For Sr6Li2SbAsO12 (R-3), the goal is an in-plane stress of −3.59 GPa, with a tolerance of 0.30 GPa. The setting to vary is the biaxial strain in the (11-20) plane, and each run is a PBEsol calculation in the unnamed plane-wave code. The available runs cover -1.6, -0.8, +0.8 and +1.6 % and nothing in between.

Starting from +1.6 %, the calculation gives 2.88 GPa. So far the result is too high, and more stretching needs more tensile stress. That points the search toward −0.8 %, where the value becomes −1.63 GPa. The last two results, joined by a straight line, suggest about −1.84 %. At −1.6 %, the nearest setting on offer, the value is −3.39 GPa. At −1.6 %, with −3.39 GPa, the target of −3.59 GPa is met. The search took three runs.